Looking through crystals of four elements for the minimum direct gap we are after

We have 10 crystals of four elements. We want one with a minimum direct gap of 0.40 eV, give or take 0.10 eV. Each candidate is calculated separately with WC in SIESTA. Before these calculations, the crystal structures had been relaxed. The method for that was HSE06. For each candidate, the mean atomic mass is already known. Here it is:

```
candidate,structure,mean atomic mass (u)
Al4GaAsP4,Cm,37.6
MgCu2GeSe4,I-4,67.5
Sc4ZnAs4S,R3m,57.7
Ba2TaBiO6,C2/m,76.1
Zn2Cd2SeS3,R3m,66.3
ZnAl4As4S,R3m,50.5
Mg2Zn2SeS3,R3m,44.3
Cu2ZnSnS4,I-4,54.9
CaZrAl2O6,R32,28.1
ScZrTaO6,P4_2nm,45.9
```

Earlier results for crystals of four elements show a trend. Those with a higher mean atomic mass mostly have a smaller minimum direct gap. We use this to guide the choice.

We start with CaZrAl2O6. The result is 3.76 eV.

Too high. We move to MgCu2GeSe4, whose mean atomic mass is higher at 67.5 u. That gives 0.33 eV.

That is close enough to the target. This crystal is the one, and it took two runs to find.